We are looking for a crystal with a minimum direct gap of 0.19 eV, within 0.04 eV, among 9 crystals of space group P3m1. The minimum direct gap of each candidate is calculated with PBEsol in SIESTA 5.4.2, one by one. The crystal structures were relaxed beforehand with rev-vdW-DF2, a different method from the one used for these values.

What we already know is the mean atomic mass of each crystal:

| candidate | mean atomic mass (u) |
|---|---|
| GeBiSb3Te7 | 128 |
| InBiS2 | 97 |
| LaGe2SbTe5 | 116 |
| YGeSb3Te7 | 118 |
| YGe2SbTe5 | 110 |
| WMo3Te6Se2 | 116 |
| AgBiS2 | 95 |
| ScGeSb3Te7 | 115 |
| GaGe2SbS5 | 55 |

Among crystals of space group P3m1, a higher mean atomic mass has mostly gone together with a smaller minimum direct gap in earlier results. That helps decide which candidate to try.

Our first calculation, for AgBiS2, gives 1.49 eV.

The value lies above the target. A crystal with a higher mean atomic mass should help, so GeBiSb3Te7 (128 u) is next, giving 0.20 eV.

This crystal fits the target of 0.19 eV, and the search ends here.